The formation energy of crystals that contain titanium: a screening for a target value

Which of 14 crystals that contain titanium has a formation energy of -2.946 eV/atom, within 0.100 eV/atom? Calculations with PBE in VASP 6.6.1 are run for one candidate at a time.

For each candidate, earlier calculations provide the mean nearest-neighbour distance. They are summarised below.

| candidate | mean nearest-neighbour distance (Å) |
|---|---|
| TiZnNi2 (Pmmm) | 2.56 |
| ZrTiGe2O6 (Amm2) | 1.94 |
| SrCaTiO4 (I4mm) | 2.08 |
| ZrTi2WSi4 (Pmm2) | 2.58 |
| CaTiO3 (I4/mcm) | 2.06 |
| TiRu3CN3 (P3m1) | 2.01 |
| Hf3TiSe8 (P-4m2) | 2.65 |
| TiTa3NbC5 (Imm2) | 2.21 |
| Hf2TiVO8 (Pm) | 1.88 |
| Mg2TiGeSe6 (R3) | 2.57 |
| SrTi2PbO6 (Fm-3m) | 2.14 |
| Ti4Al2BiSb (Pmmm) | 2.85 |
| ZrTi2MoSi4 (Pmm2) | 2.58 |
| ZrTi3Si2Ge2 (Pmm2) | 2.64 |

Earlier work on crystals that contain titanium links the mean nearest-neighbour distance to the formation energy. Where the mean nearest-neighbour distance is larger, the formation energy is mostly higher as well. This guides the selection.

The search starts with Hf3TiSe8, which gives -0.945 eV/atom. Since the result is too high, a candidate with a smaller mean nearest-neighbour distance is chosen. SrCaTiO4 has a mean nearest-neighbour distance of 2.08 Å and gives -3.062 eV/atom. A linear estimate based on the two most recent results suggests a mean nearest-neighbour distance of about 2.11 Å. The nearest remaining crystal is SrTi2PbO6, whose mean nearest-neighbour distance is 2.14 Å. It gives -2.732 eV/atom. The search ends without a match. The results so far and the rule that guided the search put the mean nearest-neighbour distance of the wanted crystal between 2.08 Å and 2.14 Å. None of the untried candidates falls in that range. The closest result was that of SrCaTiO4, at -3.062 eV/atom.